We want to know at which biaxial strain in the (001) plane the volume per atom of GeO2 (P4_2/mnm) reaches 9.551 Å³, within 0.020 Å³. We answer this with PBEsol calculations in Quantum ESPRESSO. Runs are available at -1.6, -0.8, 0, +0.8 and +1.6 % and at no other settings.

A first calculation at 0 % returns 9.440 Å³. The value obtained so far is too low. Since stretching a crystal usually gives it more volume, the next run uses +0.8 %, which gives 9.546 Å³. The result is close enough to the target of 9.551 Å³, and no further runs are needed.